Searching crystals of space group P4_2/mnm for a target formation energy

We search 11 crystals of space group P4_2/mnm for a formation energy of -2.13 eV/atom within 0.03 eV/atom, calculating each candidate separately with PBE+U in VASP.

The mean atomic mass is available in advance for every candidate and appears in the table below.

```
candidate  mean atomic mass (u)
TiCr2O6                   27.54
K6Co2O5                   33.27
Cr2TeO6                   36.40
V2SeO6                    30.76
Rb6Co2O5                  54.67
Cs6Co2O5                  76.56
CrAu2F6                   62.21
Na6Co2O5                  25.83
Mn2SbO6                   36.40
Li3MnO3                   17.68
NiCu2F6                   33.31
```

Among crystals of space group P4_2/mnm, a higher mean atomic mass mostly goes with a higher formation energy, according to earlier results. The search uses this to pick candidates. For V2SeO6, the first candidate, the calculation yields -1.93 eV/atom. The result exceeds the target. We pick Li3MnO3, with a lower mean atomic mass of 17.68 u, and obtain -2.13 eV/atom. With this result inside the tolerance, the search is complete.